Finding the pressure that gives AlIn2N3 (Cmc2_1) a target volume per atom

At which pressure does the volume per atom of AlIn2N3 (Cmc2_1) reach 12.742 Å³, within 0.070 Å³? Calculations with PBEsol+D3(BJ) in SIESTA 5.4.2 answer this. Calculations are available only at the following settings: 0, 5, 10 and 20 GPa.

The search begins at 0 GPa, with a result of 13.533 Å³.

So far the result is too high. It is known that pressure lowers the volume per atom. The search therefore continues with 10 GPa and obtains 12.780 Å³. The search is complete, since the result now meets the target of 12.742 Å³ within the tolerance. It used two runs.